The strain along [001] under uniaxial stress at which the volume per atom of SnP (rock salt) reaches 20.96 Å³, within 0.03 Å³, was determined by calculations with PBEsol in VASP. Calculations are restricted to the settings 0, +1.5, +3 and +4.5 %, and no others can be run.

At +1.5 %, the first run gave 21.16 Å³.

Because the result so far was too high and stretching a crystal usually gives it more volume, 0 % was chosen next. It gave 20.96 Å³. The target of 20.96 Å³ is met within the tolerance, so no further runs were needed.